The task is to determine at which share of Se replaced by S the lattice parameter a of Ag4TeSe5 (I4/m) comes to 8.655 Å within 0.010 Å. Each run is an r2SCAN calculation in VASP. Only the settings 0, 40, 60, 80 and 100 % are open to calculation, so the search proceeds over this list alone.

We begin at 60 % and obtain 8.685 Å.

We are above the target and do not yet know the direction to move in, so we calculate at 0 % as well and get 8.861 Å.

That step made things worse, so the next setting, 80 %, lies on the other side. It gives 8.652 Å.

The result is within the tolerance of the target, so we stop here, having made three runs.

The table below lists all the runs described above, in the order in which they were made.

| share replaced (%) | a (Å) |
|---|---|
| 60 | 8.685 |
| 0 | 8.861 |
| 80 | 8.652 |